## Screening crystals that contain molybdenum by density

This search goes through 12 crystals that contain molybdenum, calculating one density at a time with PBE+D3(BJ) in VASP 6.6.1, until one comes within 0.1 g/cm³ of 7.0 g/cm³.

Here are the candidates with their mean atomic mass, which is known in advance.

```
candidate	mean atomic mass (u)
MoSnSe2S2 (Pm)	72.8
TaMo3Se8 (P-6m2)	91.7
NbWMo2S8 (P3m1)	60.4
TaMoP2Cl2 (P-6m2)	68.3
ReMo2SnS8 (P-6m2)	62.8
MoTeSe (P6_3mc)	100.8
MoTeSe (Pnma)	100.8
NbMo3Se8 (Imm2)	84.4
Mo2TeSe3 (P-3m1)	92.7
TiMo2SeS5 (P3m1)	53.2
W2Mo2Te7Se (Pm)	127.6
Nb2ReMoS8 (Pmm2)	60.4
```

In earlier results for crystals that contain molybdenum, the mean atomic mass and the density mostly rise together, so a higher mean atomic mass points to a higher density. This guides the choice. The search starts with MoTeSe (Pnma), which gives 7.7 g/cm³. Since the result is above the target, we look for a lower mean atomic mass. NbMo3Se8, at 84.4 u, gives 7.0 g/cm³. This crystal is the one we were looking for, so the search ends after two runs.